## Screening crystals that contain molybdenum for a target volume per atom

We have 13 crystals that contain molybdenum and want the one whose volume per atom is 12.6 Å³, give or take 0.3 Å³. Each candidate is calculated separately with MACE-MPA-0 in MACE 0.3.16. The mean atomic mass is already known for every candidate, as listed below.

| candidate | structure | mean atomic mass (u) |
|---|---|---|
| RuMo3N4 | P-6m2 | 55.6 |
| TaW2Mo | P4/mmm | 161.1 |
| TiNbMo2 | Heusler | 83.2 |
| WMoO6 | Pmma | 47.0 |
| CoIrMo2 | P3m1 | 110.8 |
| WMo | P4/mmm | 139.9 |
| TiCr2Mo3N6 | P-31m | 43.6 |
| Al2FeCo4Mo | R-3m | 55.2 |
| MgMoO4 | I4_1/amd | 30.7 |
| NbCo4Mo | F-43m | 70.8 |
| MgMoN2 | P6_3/mmc | 37.1 |
| Co7W3Mo3 | R3m | 96.3 |
| TaWMo2P4 | Pmm2 | 85.1 |

Among crystals that contain molybdenum, a higher mean atomic mass has mostly gone together with a larger volume per atom in earlier results, and we can use that to pick candidates. The calculation for WMo, the first candidate, gives 15.8 Å³. To bring the value down, the next candidate needs a lower mean atomic mass. That is TaWMo2P4, with 85.1 u, which gives 14.5 Å³. Too high. A lower mean atomic mass should help, so Al2FeCo4Mo is next, with a mean atomic mass of 55.2 u, and it gives 12.1 Å³. Drawing a straight line through the last two points, the target sits near a mean atomic mass of 61.4 u. The closest remaining crystal is RuMo3N4, at 55.6 u, which gives 9.9 Å³. So RuMo3N4 didn't follow the trend. Its result is further off, and the mean atomic mass is evidently not all that counts. We are below the target, so I chose TiNbMo2, which has a higher mean atomic mass (83.2 u). The calculation gives 16.6 Å³. Fitting a straight line to the last two results gives a mean atomic mass of about 66.7 u. The remaining candidate closest to that is NbCo4Mo (70.8 u), and it comes out at 12.4 Å³. So this crystal is the one, found after six runs.